### A search over biaxial strain in the (001) plane for a chosen phonon-limited electron mobility at 300 K normal to the strained plane of GaAs (zinc blende)

For GaAs (zinc blende), the question was at which biaxial strain in the (001) plane its phonon-limited electron mobility at 300 K normal to the strained plane would equal 8546.1 cm²/(V s), to within 100.0 cm²/(V s). Runs with PBEsol in Quantum ESPRESSO were made to answer it. For the mobility, the bands were fitted to HSE06 in VASP, and the electron–phonon couplings come from a GGA in Quantum ESPRESSO. Only the settings -1.2, 0, +1.2 and +2.4 % were available for the runs.

The first run, at +2.4 %, gave 11480.5 cm²/(V s). Since the first run was at the limit of the range and gave too high a value, every remaining candidate lay on one side of it. The following run used 0 % and returned 9098.4 cm²/(V s). The last step had gone the right way but not far enough, so the next run was made further on, at -1.2 %. It gave 8511.9 cm²/(V s). That value was close enough to 8546.1 cm²/(V s), and no further runs were made. In total the search took three runs. An interpolation between the runs placed exactly 8546.1 cm²/(V s) at about -1.13 %.